### Matching a set density within a group of crystals that contain boron

A density of 4.79 g/cm³, within 0.30 g/cm³, is sought among 14 crystals that contain boron. Candidates are calculated one after another with LDA in Quantum ESPRESSO.

The table below gives the known mean atomic mass of every candidate.

| candidate | structure | mean atomic mass (u) |
|---|---|---|
| B6AsP2N3 | P31m | 20.31 |
| AlB3N4 | P-43m | 14.43 |
| BAs | zinc blende | 42.87 |
| NiW2B2 | Immm | 89.60 |
| B2PN | P3m1 | 16.65 |
| AlBSb2 | R3m | 70.33 |
| BN | NiAs type | 12.41 |
| AlBPN | P3m1 | 20.69 |
| B2AsN | P-4m2 | 27.64 |
| B3Sb2As | Imm2 | 58.48 |
| B6Sb5As | P3m1 | 62.38 |
| CrWB2 | Amm2 | 64.36 |
| B2SbN | P-6m2 | 39.35 |
| BN | rock salt | 12.41 |

For crystals that contain boron, earlier results link a higher mean atomic mass with a higher density in most cases. The choice of the next candidate followed this rule.

The first candidate is BN (rock salt). Its density is 3.97 g/cm³.

This falls short of the target. B6AsP2N3 is chosen next, since its mean atomic mass of 20.31 u is higher. The result is 3.83 g/cm³.

B6AsP2N3 does not follow the rule of thumb. Its result lies further from the target. Other factors besides the mean atomic mass play a part. The search continues. To raise the value, the next candidate is B2AsN, with a higher mean atomic mass of 27.64 u. It gives 4.95 g/cm³.

The crystal meets the condition. The search took three runs.